Sought is the crystal among 11 crystals that contain aluminium with a minimum direct gap of 2.63 eV, within 0.10 eV. The minimum direct gap is calculated one candidate at a time with r2SCAN in GPAW. From previous calculations, the mean nearest-neighbour distance is available for each candidate. These values are given below.

\begin{tabular}{lrr}
\hline
candidate & structure & mean nearest-neighbour distance (Å) \\
\hline
Al5BN6 & P3m1 & 1.8032 \\
GaAlP2 & R3m & 2.3714 \\
Al2BiAs & P3m1 & 2.5592 \\
AlIn7As8 & Pmm2 & 2.5916 \\
AlGa2SbAs2 & Imm2 & 2.5046 \\
AlIn2SbAs2 & I-4m2 & 2.6039 \\
AlAgSnTe4 & I-4 & 2.6832 \\
ScAlN2 & P-4m2 & 1.9709 \\
Al2InBP4 & P3m1 & 2.2569 \\
Al4SbP2N & P-4m2 & 2.2706 \\
Al3Ga3As5P & P3m1 & 2.4363 \\
\hline
\end{tabular}

The choice is guided by a trend seen in earlier results for crystals that contain aluminium: as the mean nearest-neighbour distance rises, the minimum direct gap mostly falls.

For Al2InBP4, the first candidate, the minimum direct gap comes out as 0.38 eV. Too low. A smaller mean nearest-neighbour distance is chosen next, that of Al5BN6 (1.8032 Å), which yields 4.70 eV. The linear estimate based on the last two results is a mean nearest-neighbour distance of 2.0206 Å. ScAlN2, with 1.9709 Å, is the closest candidate left, and 3.38 eV is obtained. The search was ended without a match. From the results obtained and the rule applied in the search, the wanted crystal is expected to have a mean nearest-neighbour distance between 1.9709 Å and 2.2569 Å, but none of the untried candidates falls in this range. The closest value was found for ScAlN2, at 3.38 eV.